For Pb2SeS (Cm), which share of S replaced by Te gives a lattice parameter a of 16.492 Å? Within 0.030 Å is close enough. Calculations with revTPSS in VASP will tell. Runs are only possible at 0, 33.3, 66.7 and 100 %.

To begin, we take 100 %. This yields 17.182 Å. Starting at an extreme setting gave a value that was too high. Only one direction is now open. The next run uses 33.3 % and returns 16.742 Å. The change was in the right direction but too small. At 0 %, further along, we get 16.498 Å. The result falls within the tolerance. No further runs are needed.